The change in volume per atom of 10 point defects in crystals that contain mercury is calculated one by one with PET-OMat-S (UPET) until one reaches −1.48 % within 0.10 %. From earlier calculations, distance to the site's neighbours is already available for each candidate:

```
candidate   crystal structure                                                               defect  mean distance to neighbours (Å)
Cd2HgTe2Se               Imm2                                           Sb-doped, cell of 30 atoms                             2.76
MgHgS2                   P3m1                                                               25% Ga                             2.36
In2HgTe4                  I-4                                                               25% Zr                             2.79
Cd5HgSe5S                  R3                                           Li-doped, cell of 24 atoms                             2.57
Cd2HgSeS2                P3m1                                           Mn-doped, cell of 24 atoms                             2.45
InHgPSe                   R3m                                                             7.69% Ga                             2.45
Cu2HgGeS4               I-42m  In-doped, +1.5% biaxial strain in the (001) plane, cell of 32 atoms                             2.55
Cd3Hg2SeS4              I-4m2                                           Sb-doped, cell of 30 atoms                             2.68
Hg2Pt                  P4/mmm                                           Ag-doped, cell of 24 atoms                             2.90
K4HgAsP                   R3m                                           Si-doped, cell of 28 atoms                             2.46
```

The choice of candidates relies on earlier results for point defects in crystals that contain mercury, in which a larger distance to the site's neighbours has mostly come with a larger change in volume per atom.

The first candidate, InHgPSe with 7.69% Ga, gives −0.99 %. Above target, so smaller distance to the site's neighbours next: MgHgS2 with 25% Ga, distance to the site's neighbours 2.36 Å, gives −1.45 %. Accepted as the crystal looked for. Total: two runs.